This search covers 11 crystals that contain copper. The target is a volume per atom of 13.6 Å³, within 0.1 Å³. We run LDA in SIESTA for one candidate at a time.

We already know the mean atomic mass of all candidates. The table gives it.

```
candidate      structure  mean atomic mass (u)
AlCuAg              P3m1                    66
InCu2        cubic Laves                    81
Al4NiCu             C2/m                    38
Al5Cu2Ag5           P3m1                    67
Al5CuRu4           P-6m2                    60
Al6Cu4IrRu          P2/m                    59
CuScO2          P6_3/mmc                    35
CuPt                R-3m                   129
AlCu             WC type                    45
CuPt2          CdI2 type                   151
CdCuSb      half-Heusler                    99
```

This rule holds for crystals that contain copper in earlier results: if the mean atomic mass is higher, the volume per atom is mostly larger too. It guides the search. We start with CdCuSb. Its volume per atom comes out as 19.8 Å³. The value is above the target. So the next crystal should have a lower mean atomic mass. CuScO2 has 35 u, and it gives 12.2 Å³. A straight line through the last two results puts the target at a mean atomic mass of about 47 u. Of the crystals left, AlCu comes nearest, with 45 u. It gives 12.8 Å³. A linear estimate from the last two results gives a mean atomic mass of about 58 u. Among the crystals left, Al6Cu4IrRu is nearest, at 59 u. It gives 13.6 Å³. The search ends here, after four runs. This is the crystal we looked for.